The aim was to find which of 9 sheets that contain indium had an interlayer binding energy of 0.287 J/m², within 0.005 J/m². The interlayer binding energy was calculated with PBE+D3(BJ) in Quantum ESPRESSO for one candidate at a time.

Earlier calculations had already provided the layer spacing for each candidate, as shown below.

```
candidate                           form  layer spacing (Å)
GaInS2                parallel, S over S              8.570
GaInSe2    turned 180°, Se over a hollow              8.094
InSe             turned 180°, Se over In              8.396
InPN2              turned 180°, N over N              7.122
InTe             turned 180°, Te over In              8.798
GaInO2                parallel, O over O              7.405
GaInSeS    turned 180°, Se over a hollow              8.015
InS               turned 180°, S over In              8.102
In2SeS            turned 180°, S over Se              8.932
```

The choice of candidates was guided by earlier results for sheets that contain indium, in which the interlayer binding energy was mostly lower where the layer spacing was larger.

The search began with In2SeS, which gave an interlayer binding energy of 0.187 J/m².

The value lay below the target, so the search moved to a smaller layer spacing. For GaInSe2, with 8.094 Å, the calculation gave 0.306 J/m².

A straight line through the last two results put the target at a layer spacing of about 8.228 Å. Of the candidates left, InS came nearest, at 8.102 Å, and it gave 0.287 J/m².

The value agreed with the target of 0.287 J/m², so this crystal was taken as the one sought.